Biaxial strain in the (001) plane and the volume per atom of Nb3Ag2TeS6 (Amm2)

The task is to find the biaxial strain in the (001) plane that brings the volume per atom of Nb3Ag2TeS6 (Amm2) to 19.2 Å³. A deviation of up to 0.1 Å³ is accepted. We use PBEsol in VASP. The available settings are -3, -1.5, 0, +1.5 and +3 %. No others can be used.

A first run at 0 % gives 18.9 Å³.

The value so far is too low. It is known that stretching a crystal usually gives it more volume. The next run therefore used +1.5 % and gave 19.3 Å³. The value falls within the tolerance. The search took two runs in all.